The question is which of 11 crystals of space group Pm-3m has a Debye temperature within 10.0 K of 295.9 K. Calculations with LDA in Quantum ESPRESSO are made for one candidate after another. The table below lists the volume per atom for each candidate. The values come from earlier calculations.

```
candidate  volume per atom (Å³)
BaPb3Se4                 29.305
Sc3PbS4                  18.757
BaMg3O4                  13.277
Y3PbS4                   21.102
Sr4TeS3                  28.196
SrSn3Te4                 31.492
La4PTe3                  30.559
Ti3CdC                   14.283
Sr3SnTe4                 33.858
Li4IBr3                  20.298
Ti4C3N                    9.514
```

Earlier results for crystals of space group Pm-3m point to a relation between volume per atom and Debye temperature. A larger volume per atom mostly comes with a lower Debye temperature. The search is guided by this relation.

The first candidate is Sc3PbS4. Its Debye temperature comes out as 393.5 K. Since the result is too high, Y3PbS4 is chosen next for its larger volume per atom of 21.102 Å³. It yields 333.8 K. The result is above the target. The next candidate, Sr4TeS3, has a larger volume per atom of 28.196 Å³ and gives 299.8 K. This value is within the tolerance. The search thus ends after three runs with this crystal.